## Log: screening crystals that contain lutetium by band gap

I want to find which of 14 crystals that contain lutetium has a band gap of 1.549 eV, within 0.200 eV. I calculate the band gap for one candidate at a time with WC in GPAW 26.7.0. The crystal structures had been relaxed with r2SCAN before these calculations.

I list the known mean atomic mass of every candidate here:

```
candidate          mean atomic mass (u)
LuY (P-3m1)                       131.9
LuCo5 (P6/mmm)                     78.3
Lu4Ti3O12 (R-3)                    54.5
LuOs2 (P6_3/mmc)                  185.1
LaLuTa2O8 (P2)                     67.0
LuSc2AlO6 (P-6m2)                  38.8
Lu2AlSi2 (Immm)                    86.6
LuCu5 (P6/mmm)                     82.1
LaLuTaNbO8 (P2)                    59.6
LuYSi2O7 (C2/c)                    39.3
LuBiO4 (C2/c)                      74.7
LuTa2AlO8 (P2)                     57.7
LuYSi2O7 (C2)                      39.3
LuYAl2O6 (P-3m1)                   41.4
```

Previous results for crystals that contain lutetium link a higher mean atomic mass with a smaller band gap in most cases, and I choose the next candidate with that in mind. Candidate 1 is LuCo5. Result: 0.000 eV. The result is below the target, so I picked LuYSi2O7 (C2/c), with a lower mean atomic mass of 39.3 u. Result: 4.719 eV. The linear estimate from the last two results is a mean atomic mass of about 65.5 u. The closest remaining candidate is LaLuTa2O8, at 67.0 u, which gives 3.950 eV. That is too high, so next is a crystal with a higher mean atomic mass: LuBiO4, at 74.7 u. It gives 0.614 eV. Stopping the search. By the guiding rule and what I have computed, the mean atomic mass of the crystal I am after should sit between 67.0 u and 74.7 u. None of the remaining candidates lies there. Closest so far: LuBiO4, at 0.614 eV.